**How to tune the band gap of CrPb2O5 (C2/m) through the strain along [100] under uniaxial stress**

At which strain along [100] under uniaxial stress does the band gap of CrPb2O5 (C2/m) reach 2.751 eV? We allow a tolerance of 0.007 eV and find the answer with HSE06 calculations in the unnamed code. The atomic positions and cell shapes come from an earlier relaxation with r2SCAN. Before we look for an answer, keep in mind that calculations can only be run at a fixed set of settings, namely -0.8, 0, +0.8 and +1.6 %.

Our first calculation is at 0 %, and the result is 2.651 eV.

So far the value is too low. To learn which way to move, we need a second point, and we take it at +0.8 %. The result is 2.700 eV.

The last two runs define a straight line, and that line reaches the target near +1.63 %. The closest setting on offer is +1.6 %. It gives 2.750 eV.

Because this is within the tolerance, the search is finished after three runs.